I looked for the biaxial strain in the (0001) plane at which the minimum direct gap of SiO2 (P3_121) reaches 7.928 eV, within 0.005 eV, by calculating it with HSE06@PBE in GPAW. The crystal structures had been relaxed with PBE before these calculations. Only -2.4, -1.6, -0.8 and 0 % can be used as settings.

A first run at 0 % results in 7.834 eV. The value from the first run, taken at an end of the range, was too low. The settings left to try all lie on the same side of it. Of these, -0.8 % is next, with a result of 7.868 eV. A linear estimate from the last two points gives about -2.21 %, so I chose the nearest available setting, -2.4 %. This yields 7.929 eV. The run at -2.4 % gives 7.929 eV, which meets the target of 7.928 eV.

The table below lists all runs described above, in the order in which I carried them out.

```
strain (%)	minimum direct gap (eV)
0	7.834
-0.8	7.868
-2.4	7.929
```